This record addresses the following question: which of 15 crystals of space group Cm that contain sulfur has a shear modulus of 26.5 GPa, within 0.8 GPa? The shear modulus is calculated for one candidate at a time with MACE-MPA-0 in MACE 0.3.16.

Values of mean nearest-neighbour distance from earlier calculations are available for all candidates and are shown here.

```
candidate     mean nearest-neighbour distance (Å)
Mg5HgTeSe4S                                  2.60
Zr2Hf2SeS7                                   2.56
MgSnS3                                       2.52
Hg4Se3S                                      2.67
SiGeSN2                                      1.85
HfSn3Se2S6                                   2.60
Mg3Cd3Se4S2                                  2.55
MnIn2AgSeS3                                  2.48
Zn6TeSO4                                     2.10
Zn3HgSe2S2                                   2.43
Cu4SeSO10                                    1.71
Hg3SeS2                                      2.62
Bi2Sb2Te4SeS                                 2.98
Cd2Bi2S4IBr                                  2.67
Zn4Cd2Se3S3                                  2.44
```

Earlier results for crystals of space group Cm that contain sulfur show that those with a larger mean nearest-neighbour distance mostly have a lower shear modulus. This guides the choice of the next candidate.

1. Calculated first, Mg5HgTeSe4S has a shear modulus of 15.8 GPa.
2. This result is too low. A crystal with a smaller mean nearest-neighbour distance is therefore next. This is Zn3HgSe2S2, with a mean nearest-neighbour distance of 2.43 Å. It gives 22.2 GPa.
3. Since the result is below target, Zn6TeSO4 is chosen for its smaller mean nearest-neighbour distance of 2.10 Å. It gives 30.6 GPa.

The search ended without a match. Taken together, the results so far and the search rule place the wanted crystal at a mean nearest-neighbour distance between 2.10 Å and 2.43 Å, but none of the untried candidates falls in that range. The closest result was that of Zn6TeSO4, at 30.6 GPa.